The question is which of 13 crystals that contain fluorine has a mean nearest-neighbour distance of 2.10 Å, within 0.03 Å. The mean nearest-neighbour distance is calculated with r2SCAN in VASP, for one candidate at a time.

The mean atomic mass is already known for all candidates. It is given in the table below.

| candidate | mean atomic mass (u) |
|---|---|
| MgHF (P4/nmm) | 14.77 |
| HgF2 (fluorite) | 79.53 |
| PbClF (P6_3/mmc) | 87.22 |
| CsRb3Ag2Bi2F12 (P-4m2) | 62.55 |
| KBaGeO3F (P-6m2) | 45.15 |
| LaTeF (P6_3mc) | 95.17 |
| YOF (half-Heusler) | 41.30 |
| AsF3 (Fm-3m) | 32.98 |
| RbF (zinc blende) | 52.23 |
| Na2LiF4 (spinel) | 18.42 |
| CsRbAgBiF6 (F-43m) | 64.92 |
| CsKPO3F (Pnma) | 38.57 |
| CsScTl2F6 (I4/m) | 70.06 |

The choice is guided by earlier results. For crystals that contain fluorine, those with a higher mean atomic mass mostly show a larger mean nearest-neighbour distance.

The search begins with CsRbAgBiF6, which gives 2.48 Å. This is too high. So the next candidate should have a lower mean atomic mass. It is AsF3, with a mean atomic mass of 32.98 u. It gives 2.32 Å. The result is too high. The next candidate is MgHF, with a lower mean atomic mass of 14.77 u. It gives 2.09 Å. This crystal fits. Three runs were made in all.